Here, LDA calculations in CP2K locate the pressure that gives Bi (R-3m) a lattice parameter c of 11.17 Å to within 0.03 Å. Only the settings 0, 1, 2 and 4 GPa are available for this search.

The initial setting is 1 GPa, and the result is 11.52 Å.

The current value is too high. It is known that pressure usually shortens the lattice parameters. This points the search to 2 GPa, and the run there gives 11.38 Å.

A linear estimate from the last two runs puts the target near 3.5 GPa. The run at 4 GPa, the closest setting available, gives 11.16 Å.

This result is close enough to 11.17 Å, and the search ends after three runs.